Which of 14 crystals with the cubic perovskite structure has an elastic constant C12 of 61.8 GPa, within 5.0 GPa? We calculate the elastic constant C12 with SevenNet-l3i5 in SevenNet, one candidate at a time. The table below collects the volume per atom of the candidates, taken from earlier calculations.

| candidate | volume per atom (Å³) |
|---|---|
| LiMgF3 | 11.94 |
| AlInO3 | 10.27 |
| BaGeO3 | 12.68 |
| LaFeS3 | 18.55 |
| CaCuH3 | 9.29 |
| SrRuS3 | 21.69 |
| NaMgF3 | 12.35 |
| KPbF3 | 22.71 |
| LaFeSe3 | 22.06 |
| KMgF3 | 13.31 |
| BaRuO3 | 13.42 |
| TiGeO3 | 11.69 |
| KPbBr3 | 42.51 |
| AlGaO3 | 9.84 |

We can narrow the search with a trend seen in earlier results for crystals with the cubic perovskite structure: those with a larger volume per atom mostly have a lower elastic constant C12.

The search starts with NaMgF3, which gives 32.8 GPa. The value lies below the target. We therefore choose a crystal with a smaller volume per atom, namely CaCuH3 (9.29 Å³), which gives 58.3 GPa. This result meets the tolerance, so this crystal is the one we wanted.